For GeSiC2 (P3m1), the electronic permittivity depends on biaxial strain in the (0001) plane. The aim is a value of 7.512, within 0.010. The calculations are done with PBEsol in Quantum ESPRESSO 7.5. The settings at which a calculation may be performed are restricted to -1, 0, +1 and +2 %.

The search begins at 0 %. There the value is 7.568. Too high so far. One point cannot show the trend. The next run is at +1 %, and it gives 7.641. A straight line through the last two runs reaches the target at about -0.8 %. The nearest available setting is -1 %. It gives 7.506. This is within the tolerance. The search ends here.

The table below lists every run. The runs appear in the order in which they were made.

```
strain (%),electronic relative permittivity
0,7.568
1,7.641
-1,7.506
```